Calculations with MACE-MPA-0 in MACE 0.3.16 serve to find the pressure at which the lattice parameter c of AlGa5AsP5 (Cm) equals 11.0159 Å within 0.0040 Å. No settings other than 0, 0.5, 1 and 1.5 GPa were accessible to the calculations.

The initial run at 0 GPa yields 11.0927 Å. The value so far is too high. Since pressure usually shortens the lattice parameters, the next setting is 0.5 GPa, which gives 11.0663 Å. A linear estimate from the last two runs puts the target near 1.45 GPa. The closest setting available is 1.5 GPa, which gives 11.0182 Å. This lies within the tolerance, and the search ends after three runs.